Protocol: finding a chosen bulk modulus within a set of crystals that contain platinum

Out of 13 crystals that contain platinum we seek one whose bulk modulus is 67.04 GPa to within 6.00 GPa, computing the bulk modulus for one candidate at a time with SevenNet-l3i5 in SevenNet 0.13.0.

For each candidate, the table lists the formation energy obtained in earlier calculations.

| candidate | structure | formation energy (eV/atom) |
|---|---|---|
| Ni9PdPt2 | P4/mmm | -0.05 |
| MnCo9Pt2 | P-3m1 | -0.01 |
| Fe2Ni8PdPt | Pm | -0.06 |
| Fe2Pd3Pt3 | Fmm2 | -0.11 |
| Ca2MgPdPt | Imm2 | -0.78 |
| MnPd9Pt2 | P-3m1 | -0.09 |
| Y2ZnPt | P4/mmm | -0.83 |
| La9Pd4Pt2 | P1 | -0.78 |
| Ni2PdPtIr4Si8 | Cm | -0.63 |
| NbPt4W6Mo | Pm | -0.14 |
| CoPtSi2 | Pmn2_1 | -0.60 |
| NiPtSn2 | Pnnm | -0.42 |
| Cu5AgPt2 | Cmmm | -0.11 |

The choice of candidates is guided by a trend seen in earlier results for crystals that contain platinum: where the formation energy is higher, the bulk modulus is mostly higher as well. Starting with Ni9PdPt2, the calculated bulk modulus is 197.07 GPa. Since the value is too high, the next crystal should have a lower formation energy. The choice is CoPtSi2, at -0.60 eV/atom, and it yields 165.84 GPa. The result lies above the target, which points to a lower formation energy. The next candidate is Ca2MgPdPt, with -0.78 eV/atom, and it gives 65.33 GPa. This crystal is the one that was looked for, so the search ends here.